Which of 14 crystals of space group Cm has a density of 6.0 g/cm³, within 0.2 g/cm³? The density is calculated with r2SCAN+rVV10 in VASP, one candidate at a time.

The known mean atomic mass of the candidates is as follows.

| candidate | mean atomic mass (u) |
|---|---|
| V4GeSn3 | 79 |
| Ni7PtSi8 | 52 |
| AlBN2 | 16 |
| ReMo2S6 | 63 |
| Al3PSeS2 | 36 |
| Ge2Bi2Te4Se | 128 |
| Sb4Te2Se3S | 101 |
| TaW3S8 | 82 |
| Sn2Se3S | 84 |
| NaCNO | 16 |
| Ga3In3Sb2N4 | 71 |
| NbMoTe4 | 117 |
| Na4SeS5 | 33 |
| AlInP2 | 51 |

Earlier work on crystals of space group Cm shows a trend. A higher mean atomic mass mostly comes with a higher density. The next candidate is chosen with this in mind.

We start with Na4SeS5. The calculated density is 2.6 g/cm³. This lies below the target. We therefore try Sb4Te2Se3S, whose mean atomic mass is higher, at 101 u. Its result is 5.9 g/cm³. This is the crystal that was looked for. The search took two runs.